## Tuning the maximum zone-centre phonon frequency without LO shift of TiAl3 (I4/mmm) by biaxial strain in the (001) plane

The question addressed here is at which biaxial strain in the (001) plane the maximum zone-centre phonon frequency without LO shift of TiAl3 (I4/mmm) equals 344 cm⁻¹ to within 2 cm⁻¹. Calculations with PBE in CP2K are used to answer it. The available runs are restricted to the settings -0.75, 0, +0.75 and +1.5 %.

The first run, at +1.5 %, gives 322 cm⁻¹. Because the initial run was made at the extreme setting and its value was too low, the search could continue in one direction only. At 0 % the value is 344 cm⁻¹. With this result the target of 344 cm⁻¹ is met within the tolerance, and the search ends.